## A prescribed volume per atom for ZnCdO2 (P3m1) and the biaxial strain in the (0001) plane required to reach it

The following question is considered: at which biaxial strain in the (0001) plane is a volume per atom of 14.750 Å³ obtained for ZnCdO2 (P3m1), within 0.020 Å³? It is answered by calculations with PBE in VASP. The settings open to calculation are restricted to 0, +0.75, +1.5 and +2.25 %.

The starting point is 0 %, for which 14.633 Å³ is found.

The value obtained so far is too low. Since stretching a crystal usually gives it more volume, the next run is made at +0.75 %, which gives 14.751 Å³. This value lies within the tolerance of the target, so the search is concluded after two runs.